The target is a band gap of 0.43 eV for SnPb3Te4 (P4/mmm), with a tolerance of 0.01 eV. Runs with LDA in GPAW 26.7.0 are made at different values of the biaxial strain in the (001) plane until it is met. The atomic positions and cell shapes had been optimised with PBE in advance. Runs can be carried out at -2.4, -1.2, 0, +1.2 and +2.4 %, and at no other setting.

Starting at 0 %, the calculation returns 0.36 eV.

Since the value is too low and one run gives no trend, a further run follows at −2.4 %. It gives 0.21 eV.

Drawing a straight line through the two latest points places the target near +1.1 %. The run is made at +1.2 %, the nearest available setting, and gives 0.40 eV.

The last change brought the value closer without reaching the target. A further step to +2.4 % gives 0.43 eV.

This result is within the tolerance. No further run is needed.